# Finding a suitable band gap among crystals that contain fluorine

The task is to find which of 11 crystals that contain fluorine has a band gap of 7.27 eV, within 0.30 eV. We shall calculate the band gap with PBE+D3(BJ) in Quantum ESPRESSO 7.5, taking one candidate after another. A separate method, PBEsol, was used to relax the crystal structures before these calculations were run.

The following table gives the mean atomic mass of each candidate. These values are already known.

```
candidate                  mean atomic mass (u)
HgPbF3 (R3c)                               93.0
Li3Ag3BrF5 (P3m1)                          43.3
Ag3Cl2F (I4/mmm)                           68.9
InF3 (ReO3 type)                           43.0
Ca2Mg2OF6 (Pmmn)                           23.5
CsSnF3 (cubic perovskite)                  61.7
CsPbF3 (cubic perovskite)                  79.4
CaF2 (fluorite)                            26.0
LaH2F (P6/mmm)                             40.0
ZnHgF3 (R-3c)                              64.6
MgF2 (rutile)                              20.8
```

We can use earlier results for crystals that contain fluorine here: those with a higher mean atomic mass mostly have a smaller band gap, so this guides the choice. We begin with CsPbF3, which gives a band gap of 2.78 eV. That is too low, so we pick a crystal with a lower mean atomic mass: LaH2F, whose mean atomic mass is 40.0 u. It gives 2.51 eV. Against the rule of thumb, LaH2F takes us further from the target. This shows that mean atomic mass is not the only thing that matters, but we continue. Since the value is too low, we look for a lower mean atomic mass. MgF2 has 20.8 u, and its result is 7.11 eV. This lies within the tolerance, so we have found our crystal after three runs.